The task is to identify which of 10 films with (001) faces that contain tin has a density of states near the Fermi level of 0.66 states/eV per atom, within 0.01 states/eV per atom. The density of states near the Fermi level is calculated for one candidate at a time with r2SCAN in VASP. The candidates and their mean nearest-neighbour distance, as obtained in earlier calculations, are listed in the table below.

```
candidate       crystal structure    film  mean nearest-neighbour distance (Å)
RhSn(001)                   P2_13   7.7 Å                                 2.65
Sn(001)                       fcc   9.5 Å                                 3.23
NiAuSn(001)                I4/mmm  12.5 Å                                 2.66
Ni3Sn2Bi2(001)               C2/m  10.5 Å                                 2.57
CuAgSn(001)                I4/mmm  12.6 Å                                 2.70
Ni3Sn4(001)                  C2/m   5.0 Å                                 2.54
AuSn4(001)                   Ccce   9.8 Å                                 2.79
PtSn4(001)                   Ccce   9.6 Å                                 2.68
SrSnP(001)                 P4/nmm   8.9 Å                                 2.63
PdSn(001)                    Pnma  12.6 Å                                 2.67
```

Earlier results for films with (001) faces that contain tin show that those with a larger mean nearest-neighbour distance mostly have a lower density of states near the Fermi level. This guides the choice of the next candidate.

Starting with RhSn(001), the calculation yields a density of states near the Fermi level of 0.59 states/eV per atom. Since the result falls short of the target, the next candidate should have a smaller mean nearest-neighbour distance. This is Ni3Sn4(001) (2.54 Å), which gives 0.66 states/eV per atom. This is the crystal in question, and no further candidates are examined.